Which of 12 crystals of space group C2/m that contain cobalt has a formation energy of -0.0573 eV/atom, within 0.0090 eV/atom? The formation energy is calculated with SevenNet-0 in SevenNet 0.13.0, one candidate at a time.

Earlier calculations already give the mean nearest-neighbour distance of each candidate:

| candidate | mean nearest-neighbour distance (Å) |
|---|---|
| Co2NiPdPt2 | 2.626 |
| FeCo | 2.456 |
| FeCo3 | 2.481 |
| TaCo2N3 | 1.980 |
| Co2PtIr | 2.590 |
| Co2NiPt3 | 2.636 |
| Co3Pd2 | 2.517 |
| Co2CuRu | 2.519 |
| In2Co3Bi2 | 2.634 |
| FeCo4 | 2.470 |
| Co2NiRuSi8 | 2.316 |
| Fe3CoNi2 | 2.499 |

The choice is guided by a trend seen earlier for crystals of space group C2/m that contain cobalt: those with a larger mean nearest-neighbour distance tend to have a higher formation energy. The search opens with FeCo4, and the result is -0.0165 eV/atom. The result is above the target. Moving to a smaller mean nearest-neighbour distance, we try FeCo (2.456 Å), which gives -0.0515 eV/atom. This crystal fits the target, and the search ends here.